We are looking among 16 crystals that contain tin for one with a minimum direct gap of 2.582 eV, give or take 0.070 eV. Candidates are calculated one by one with G0W0@PBE in VASP. Structural relaxation was done separately and earlier, with PBE+D3(BJ).

The mean atomic mass of each candidate is already known and is listed below.

| candidate | structure | mean atomic mass (u) |
|---|---|---|
| Sn2Se3S | P3m1 | 84.4 |
| TiSnS4 | P3m1 | 49.1 |
| PtSnSe2S2 | Pm | 89.3 |
| ZnSnO2 | P4mm | 54.0 |
| SnS2 | I-42d | 60.9 |
| MgSnO2 | P4mm | 43.8 |
| SnSe2 | Ibam | 92.2 |
| Sn2CO2 | I-4m2 | 56.3 |
| ZrSnSeS3 | P3m1 | 64.2 |
| CdSnS2 | R3m | 73.8 |
| MgSn3O4 | Amm2 | 55.6 |
| SnPbP2 | P3m1 | 97.0 |
| Sn3SeS5 | P3m1 | 66.2 |
| Sn2SeS3 | Cm | 68.8 |
| SnSeS | C2/m | 76.6 |
| Sn3Se4S2 | C2/m | 81.8 |

Among crystals that contain tin, those with a higher mean atomic mass mostly have a smaller minimum direct gap, judging by earlier results. That shapes which candidate we try.

1. We start with Sn2Se3S. Its minimum direct gap is 1.394 eV.
2. Too low. Next is ZnSnO2, whose mean atomic mass is lower at 54.0 u, and it gives 2.531 eV.

The search ends here after two runs: ZnSnO2 gives 2.531 eV, within tolerance of the target of 2.582 eV.